### Which of the crystals that contain platinum has the wanted maximum atomic spin moment?

Here the question is which of 12 crystals that contain platinum has a maximum atomic spin moment of 3.4 μB, within 0.1 μB. To answer it, I calculate the maximum atomic spin moment with PBE in the unnamed code, one crystal at a time. Before these calculations, I relaxed the crystal structures with PBEsol. Earlier calculations give the density of states near the Fermi level of each candidate, listed in the table below.

| candidate | DOS within 0.2 eV of the Fermi level (states/eV per atom) |
|---|---|
| TiCo2Pt2Ge (P-6m2) | 0.75 |
| Fe5Pt2 (C2/m) | 0.97 |
| GaCo2Pt2Ge (P-6m2) | 0.84 |
| Mn3Ni2PtSb3 (P3m1) | 0.25 |
| CoNi2PtMo4 (P4/mmm) | 0.75 |
| Mn3Cu2PtSb3 (P3m1) | 0.39 |
| Fe6PdPt (P4/mmm) | 1.08 |
| CoNi2PtRu4 (P4/mmm) | 1.33 |
| Mn3Au2PtSb3 (P3m1) | 0.31 |
| Mn3Co2PtSb3 (P3m1) | 0.43 |
| FeCo3Ni3Pt (Pmm2) | 0.99 |
| FeCo3Ni3Pt (P-4m2) | 0.99 |

Among crystals that contain platinum, a higher density of states near the Fermi level mostly goes with a smaller maximum atomic spin moment, as earlier results show. This tells me which candidate to try.

For FeCo3Ni3Pt (Pmm2), the first crystal I calculate, the result is 2.6 μB. Since the value is too low, I choose a crystal with a lower density of states near the Fermi level, namely TiCo2Pt2Ge at 0.75 states/eV per atom. Its result is 1.2 μB. Contrary to the rule of thumb, TiCo2Pt2Ge takes the value further from the target. Evidently the density of states near the Fermi level does not decide everything, and I continue. Since the value is too low, I choose a crystal with a lower density of states near the Fermi level, namely Mn3Ni2PtSb3 at 0.25 states/eV per atom. Its result is 3.6 μB. A linear estimate based on the last two results points to a density of states near the Fermi level of about 0.29 states/eV per atom. With 0.31 states/eV per atom, Mn3Au2PtSb3 is the closest candidate left. It gives 4.1 μB. The rule of thumb fails for Mn3Au2PtSb3: its result lies further from the target. So the density of states near the Fermi level is only part of the picture, and I keep searching. To bring the value down, I go to a crystal with a higher density of states near the Fermi level: Mn3Co2PtSb3 (0.43 states/eV per atom). It gives 3.4 μB. This is the crystal I was looking for, so the search ends here.